Pressure required for a target maximum zone-centre phonon frequency without LO shift of Hf2S (P6_3/mmc)

The pressure is sought at which Hf2S (P6_3/mmc) has a maximum zone-centre phonon frequency without LO shift of 325 cm⁻¹ within 2 cm⁻¹. Each run is a PBE calculation in CP2K 2026.2. Settings other than 0, 4, 8 and 12 GPa are not available.

The first run, at 0 GPa, gives 310 cm⁻¹. The first run sat at one end of the settings and fell short of the target. Only one side is left to search, so 8 GPa comes next, with 341 cm⁻¹. A straight line through the last two runs reaches the target at about 3.9 GPa. The nearest available setting, 4 GPa, gives 326 cm⁻¹. The target 325 cm⁻¹ is met within the tolerance, which ends the search after three runs.